# Tuning the volume per atom of AlRu (CsCl type) by biaxial strain in the (111) plane

Runs with PET-MAD-S 1.6 in UPET determine at which biaxial strain in the (111) plane the volume per atom of AlRu (CsCl type) comes to 13.33 Å³, within 0.01 Å³. Runs are possible only at the following settings: -0.5, 0, +0.5 and +1 %.

Starting at 0 % gives 13.24 Å³. The value so far is too low. Since stretching a crystal usually gives it more volume, the next run uses +0.5 %, which gives 13.33 Å³. That is close enough to the target, so the search stops here.